Which of 15 crystals that contain magnesium has a Young's modulus of 107 GPa, within 5 GPa? We calculate the Young's modulus for one candidate at a time with PBEsol in VASP 6.6.1. For reference, the following table lists the formation energy of each candidate, taken from earlier calculations.

| candidate | structure | formation energy (eV/atom) |
|---|---|---|
| MgZn2Al3Sb3Te3 | Cm | -0.3038 |
| MgTiPt2 | P4/mmm | -0.9032 |
| Mg3SbAs | Cmme | -0.3366 |
| Mg6Sb3As | Cm | -0.4153 |
| MgS | P6_3mc | -1.4170 |
| MgCuSe2 | P-6m2 | -0.5512 |
| Mg4Ag3AuSb4 | P-43m | -0.3034 |
| Mg2Zn2Te3S | Cm | -0.6856 |
| MgTa2O6 | C2/m | -2.8704 |
| Mg3GaP | Pm-3m | -0.0153 |
| MgCd3Te4 | Cm | -0.4842 |
| MgZnW2O8 | P2 | -2.2581 |
| K2MgZnF6 | Fm-3m | -2.9406 |
| SrMg2AsP | P3m1 | -0.9646 |
| MgO | wurtzite | -2.7065 |

Among crystals that contain magnesium, earlier results indicate that the formation energy and the Young's modulus tend to move in opposite directions. This is used to guide the choice. First up is MgCuSe2, which gives 40 GPa. That is too low, so we turn to a crystal with a lower formation energy: MgS, whose formation energy is -1.4170 eV/atom. It gives 49 GPa. The value falls short, so we move to MgO, with a lower formation energy of -2.7065 eV/atom, and obtain 110 GPa. This crystal fits the target of 107 GPa, which ends the search.